# Searching among crystals that contain antimony for a given bulk modulus

Calculations with SevenNet-0, carried out in SevenNet 0.13.0 for one candidate after another, are used to find which of 14 crystals that contain antimony has a bulk modulus of 44 GPa within 3 GPa.

For every candidate the mean nearest-neighbour distance is already known from earlier calculations. The table below collects these values.

| candidate | mean nearest-neighbour distance (Å) |
|---|---|
| Ca2SbF (P4/mmm) | 2.653 |
| TaBi2SbO8 (Cm) | 2.036 |
| AlGaSbP (P3m1) | 2.452 |
| Ga3InSb2As2 (Cmm2) | 2.591 |
| CsRbSb2O6 (Fm-3m) | 2.242 |
| LiSbSe2 (R-3m) | 2.854 |
| Al2SbAs (Ima2) | 2.527 |
| Sc2BiSbTe4Se2 (Pm) | 2.825 |
| PbSbAsO6 (P312) | 1.979 |
| GaFe2Sb (P2_1) | 2.473 |
| Al5SbP2N2 (R3m) | 2.107 |
| RhSb3 (Im-3) | 2.646 |
| Al2In2SbAs2P (Pmm2) | 2.533 |
| Al3InSb2P2 (R3m) | 2.495 |

For crystals that contain antimony, earlier results link a larger mean nearest-neighbour distance to a lower bulk modulus in most cases. The choice of the next candidate follows this rule.

Calculated first, CsRbSb2O6 has a bulk modulus of 116 GPa. This is too high, so a crystal with a larger mean nearest-neighbour distance comes next: LiSbSe2, with 2.854 Å. It gives 38 GPa. A straight line through the last two results puts the target at a mean nearest-neighbour distance of about 2.807 Å. Of the crystals left, Sc2BiSbTe4Se2 comes nearest, at 2.825 Å, and gives 14 GPa. Against expectation, the calculation for Sc2BiSbTe4Se2 leads away from the target. Since the mean nearest-neighbour distance does not account for everything, more candidates have to be tried. Being too low, the value points to a smaller mean nearest-neighbour distance. Accordingly, Al2In2SbAs2P (2.533 Å) is calculated next, giving 55 GPa. A linear estimate from the two latest results places the target near a mean nearest-neighbour distance of 2.611 Å. Among the remaining candidates, Ga3InSb2As2 (2.591 Å) is closest, and its result is 44 GPa. That matches the target of 44 GPa within the tolerance, so this is the crystal that was looked for.